This search asks at which pressure Cd4Te3Se (R3m) reaches a band gap of 0.37 eV, within 0.01 eV. Quantum ESPRESSO with PBE supplies the values. Only the settings 0, 2, 4 and 6 GPa are available for a run, and the search stays within them.

The first run, at 0 GPa, gives 0.28 eV. The search starts at the end of the available range, but the value there is too low. As a result, every remaining candidate lies on one side, and 4 GPa comes next. It yields 0.41 eV. From a straight line through the last two points, the target lies at about 2.8 GPa. The nearest setting, 2 GPa, gives 0.35 eV. The search ends without a setting that fits. The results for the neighbours 2 GPa and 4 GPa enclose the target of 0.37 eV, but each misses it by more than the tolerance. The best available choice is 2 GPa, which gives 0.35 eV, while a straight line between the two points reaches 0.37 eV at about 2.7 GPa.